## Which of the crystals that contain lead has the wanted mean nearest-neighbour distance

Among 9 crystals that contain lead, which one has a mean nearest-neighbour distance of 2.2009 Å, within 0.0300 Å? Calculations with r2SCAN in the unnamed code check one candidate at a time.

The mean atomic mass of each candidate is already known:

```
candidate,mean atomic mass (u)
SnPb3Se4 (C2/m),132
SiSnPb8 (Cm),180
Pb5Te2Se2S (R3m),148
SiGe4SnPb2 (Amm2),106
Si4Ge3SnPb3C5 (Pm),71
In2Pb3O6 (I4/mmm),86
Ta2SiGe4Pb (P-42m),111
MgCdPb2As4 (I-4),106
SrZr2PbS6 (Pmm2),67
```

We choose by mean atomic mass. For crystals that contain lead, a higher mean atomic mass has mostly gone with a larger mean nearest-neighbour distance.

First candidate: Si4Ge3SnPb3C5. Result: 2.0857 Å. Below the target. The next candidate, In2Pb3O6, has a higher mean atomic mass of 86 u. It gives 2.1879 Å. This is the crystal we were looking for.